Among 12 crystals of two elements, we search for one with an elastic constant C12 of 125.39 GPa within 7.00 GPa. Candidates are computed one by one using optB88-vdW in SIESTA 5.4.2.

From earlier calculations, the volume per atom of every candidate is already known and is given in the following table.

| candidate | structure | volume per atom (Å³) |
|---|---|---|
| CdS | wurtzite | 26.02 |
| HgF2 | fluorite | 14.73 |
| CdO | zinc blende | 16.82 |
| CoSi2 | fluorite | 13.10 |
| TiS2 | P6_3mc | 19.59 |
| TiPt | CsCl type | 16.04 |
| LaCd | CsCl type | 29.66 |
| ScS | rock salt | 17.80 |
| SrGe2 | I4/mmm | 29.55 |
| AlCu | CsCl type | 13.57 |
| IrO2 | rutile | 10.87 |
| MgAg | CsCl type | 18.33 |

Earlier results for crystals of two elements indicate that those with a larger volume per atom mostly have a lower elastic constant C12, which is used to guide the search.

For SrGe2, the first candidate, the calculated elastic constant C12 is 20.16 GPa. Next is TiS2, whose volume per atom of 19.59 Å³ is smaller. Its result is 33.51 GPa. A smaller volume per atom is needed, and CoSi2 (13.10 Å³) is calculated next, returning 130.22 GPa. This identifies the crystal sought, which concludes the search.